**Pb2SeS (R-3m): reaching a target lattice parameter a by varying the pressure**

At which pressure does the lattice parameter a of Pb2SeS (R-3m) reach 4.245 Å, within 0.005 Å? We answer this with calculations using PBE in CP2K 2026.2. Settings in between cannot be run. The allowed settings are 0, 1.5, 3 and 4.5 GPa.

The first run is at 0 GPa. It gives 4.320 Å.

The result so far is too high. We know that pressure usually shortens the lattice parameters. So the next run uses 1.5 GPa. It gives 4.280 Å.

Draw a straight line through the last two results. It meets the target near 2.8 GPa. The closest setting we can use is 3 GPa, which gives 4.244 Å.

The target of 4.245 Å is met at 3 GPa, with 4.244 Å. In total we made three runs.